**Searching crystals that contain chlorine for a given band gap**

Which of these 12 crystals that contain chlorine has a band gap of 4.817 eV? We accept anything within 0.100 eV and check candidates one by one with PBEsol calculations in the unnamed plane-wave code.

Each candidate's formation energy is already known from earlier calculations, and the table collects them:

```
candidate             formation energy (eV/atom)
NbVAs2Cl2 (P2/m)                         -0.6418
AgCl (rock salt)                         -0.4234
Cu2AuCl3 (P-3m1)                         -0.1364
Cs2Pb2Br3Cl3 (Pmmm)                      -1.4789
Na3LiAgBr2Cl3 (Imm2)                     -1.4805
Cd2SbCl (R3m)                            -0.2600
AuCl (I4_1/amd)                          -0.1931
K2Na3Cl5 (I4/mmm)                        -1.8820
Ag2Cl3 (R-3c)                            -0.4260
K4I2BrCl (I4/mmm)                        -1.6966
Rb3Mo2Cl9 (P6_3/mmc)                     -1.4578
LiBiPCl (Pmn2_1)                         -0.8116
```

Among crystals that contain chlorine, earlier results show that a higher formation energy mostly comes with a smaller band gap. This guides which candidate we try next. Starting with LiBiPCl, the band gap is 0.563 eV. This is below the target. The next crystal is K2Na3Cl5, whose formation energy of -1.8820 eV/atom is lower. It gives 4.815 eV. That settles it: this is the crystal we were looking for, found after two runs.